**Selecting one of the crystals of space group P3m1 that contain oxygen by its longitudinal speed of sound**

Among 11 crystals of space group P3m1 that contain oxygen, we seek one whose longitudinal speed of sound is 4.663 km/s, to within 0.070 km/s. Each candidate is calculated in turn with MACE-MPA-0, using MACE. We have at our disposal the mean atomic mass of each candidate, listed in the table below.

| candidate | mean atomic mass (u) |
|---|---|
| Zn2CuO3 | 40.38 |
| CdCu7O8 | 42.83 |
| CdCu5O6 | 43.84 |
| LiYSO | 35.98 |
| MgZn5O6 | 37.27 |
| CeYO3 | 55.40 |
| LuBiO3 | 86.39 |
| MgCdO2 | 42.18 |
| HfHgCO | 101.77 |
| CaZn2CdO4 | 43.41 |
| MgZn2CdO4 | 41.43 |

Since earlier results for crystals of space group P3m1 that contain oxygen show that a higher mean atomic mass mostly accompanies a lower longitudinal speed of sound, we let the mean atomic mass guide the choice.

The first candidate is Zn2CuO3. Its longitudinal speed of sound comes out as 5.428 km/s. The result exceeds the target. We therefore turn to CeYO3, whose mean atomic mass is higher at 55.40 u, and obtain 5.148 km/s. The last two results suggest, on a straight line, a mean atomic mass of about 81.42 u. We therefore calculate LuBiO3, whose mean atomic mass of 86.39 u is the closest remaining, and obtain 4.117 km/s. Let us summarize the search. Following its rule and the results gathered, one expects the desired crystal to have a mean atomic mass no lower than 55.40 u and no higher than 86.39 u. Inspection of the remaining candidates shows that none has a mean atomic mass in this interval, so the search yields no crystal. For comparison, CeYO3 gave the closest value, 5.148 km/s, over the three runs carried out.